# Target band gap: a search through crystals with the rock-salt structure

Aim of this series: pick out, from 8 crystals with the rock-salt structure, a crystal with a band gap of 5.242 eV within 0.200 eV, calculating one candidate at a time with PBE+SOC in FLEUR. Structures used here came from an earlier relaxation with r2SCAN.

The table gives the known mean atomic mass of every candidate.

| candidate | mean atomic mass (u) |
|---|---|
| AgCl | 71.7 |
| NaI | 74.9 |
| RbI | 106.2 |
| RbCl | 60.5 |
| LiI | 66.9 |
| CsCl | 84.2 |
| NaCl | 29.2 |
| GeTe | 100.1 |

For crystals with the rock-salt structure, earlier results showed mean atomic mass and band gap moving in opposite directions: where the mean atomic mass was higher, the band gap was mostly smaller. The candidates were chosen accordingly. The first crystal calculated was GeTe, with a result of 0.169 eV. Too low, so a crystal with a lower mean atomic mass was taken next: NaCl (mean atomic mass 29.2 u). It gave 5.181 eV. Its result lay within the tolerance, so this was the crystal looked for. The search ended after two runs.